The target is a band gap of 1.106 eV, with a tolerance of 0.100 eV, among 11 crystals that contain indium. Each candidate is calculated separately with rSCAN in GPAW. These runs start from structures that had already been relaxed with PBEsol. Every candidate has a known mean atomic mass, shown in the following table.

<table>
<tr><th>candidate</th><th>structure</th><th>mean atomic mass (u)</th></tr>
<tr><td>Ga3InAsN3</td><td>P3m1</td><td>55</td></tr>
<tr><td>AlIn3AsP3</td><td>P3m1</td><td>67</td></tr>
<tr><td>AlInSbAs</td><td>Pmm2</td><td>85</td></tr>
<tr><td>AlIn2AsP2</td><td>I-4m2</td><td>66</td></tr>
<tr><td>AlInAsP</td><td>Pmm2</td><td>62</td></tr>
<tr><td>YAl2InO6</td><td>R32</td><td>35</td></tr>
<tr><td>YGa2InO6</td><td>P-3m1</td><td>44</td></tr>
<tr><td>Ga3InAs3P</td><td>Pm</td><td>72</td></tr>
<tr><td>AlIn3Sb4</td><td>P-43m</td><td>107</td></tr>
<tr><td>GaInSb2</td><td>Cm</td><td>107</td></tr>
<tr><td>ScInO3</td><td>R32</td><td>42</td></tr>
</table>

In earlier results for crystals that contain indium, the mean atomic mass and the band gap mostly move in opposite directions. A higher mean atomic mass therefore points to a smaller band gap, and that guides the choice.

I started with AlIn2AsP2 and got a band gap of 1.377 eV.

The result is above the target, so I moved to a crystal with a higher mean atomic mass, namely AlIn3AsP3 at 67 u. It gives 1.076 eV.

That result is within the tolerance of the target, so this is the crystal the search was after.